Task: find which of 10 crystals of three elements has an effective electron mass of 0.35 mₑ within 0.03 mₑ, calculating the effective electron mass with r2SCAN in VASP for one candidate at a time. The geometries come from an earlier relaxation with PBEsol.

Band gap for each candidate, from earlier calculations:

```
candidate          band gap (eV)
MoPbO4 (I4_1/a)             2.83
WGeO5 (Cm)                  2.45
ZrSi3C4 (P3m1)              0.77
Mg4Ta2Se9 (P-3c1)           0.78
AlGa4P5 (R3m)               1.85
KClO4 (I4_1/a)              6.18
Na4IF3 (Pm-3m)              5.33
LiScO2 (P4_12_12)           4.87
LiH2N (I-4)                 3.94
CdPbSe2 (R-3m)              0.65
```

For crystals of three elements, earlier results link a larger band gap mostly to a larger effective electron mass. The next candidate is picked accordingly.

ZrSi3C4 comes first and yields 0.28 mₑ.

Too low, hence Mg4Ta2Se9, with band gap 0.78 eV, which is larger. It gives 0.37 mₑ.

This matches 0.35 mₑ within the tolerance, so this crystal is the one looked for.